Which strain along [100] under uniaxial stress gives TiSn3Se4S4 (Cm) the wanted density

We searched for the strain along [100] under uniaxial stress that gave TiSn3Se4S4 (Cm) a density of 4.68 g/cm³, within 0.01 g/cm³. The calculations used r2SCAN in VASP 6.6.1. We could run the calculations at -3, -1.5, 0, +1.5 and +3 % and at no other settings.

The first run was at 0 %. It gave 4.74 g/cm³. So far the result was too high. It is known that stretching a crystal usually lowers its density. That pointed to +1.5 % as the next setting. The run gave 4.71 g/cm³. Fitting a straight line to the last two points gave about +3.0 %. At +3 %, the nearest available setting, the value was 4.67 g/cm³. The result was close enough to the target of 4.68 g/cm³. The search ended after three runs.